Using vdW-DF3-opt2 in Quantum ESPRESSO, we look for the share of Ba replaced by Na that brings the lattice parameter a of BaSi2 (CdI2 type) to 4.023 Å, with a tolerance of 0.002 Å. The available settings are limited to 0, 5.56, 11.11 and 16.67 %.

Our first try is at 0 %, which gives 4.059 Å. The first run already used a setting at one end of the range, and its result came out too high. That leaves only the settings on one side, so the next run uses 5.56 %, which gives 4.041 Å.

The last two runs, joined by a straight line, put the target at roughly 11.1 %. At 11.11 %, the closest setting to that, the result is 4.023 Å. That does it: 11.11 % gives 4.023 Å, close enough to the target of 4.023 Å. In all, we made three runs.